At which pressure does As2Se3 (C2/m) reach a lattice parameter b of 3.681 Å, within 0.002 Å? We settle this with r2SCAN+D3(BJ) calculations done in VASP 6.6.1. The available settings are 0, 1.5, 3 and 4.5 GPa, and any answer must come from this list.

At 0 GPa, the starting point, the result is 3.731 Å. Our current value was too high. Physics helps here: pressure usually shortens the lattice parameters. That fixes the side of the next setting, 1.5 GPa, and the run there gave 3.714 Å. A straight line through the last two runs reaches the target at about 4.4 GPa. The nearest setting available is 4.5 GPa, and it gives 3.682 Å. This result is inside the tolerance, so the search is complete.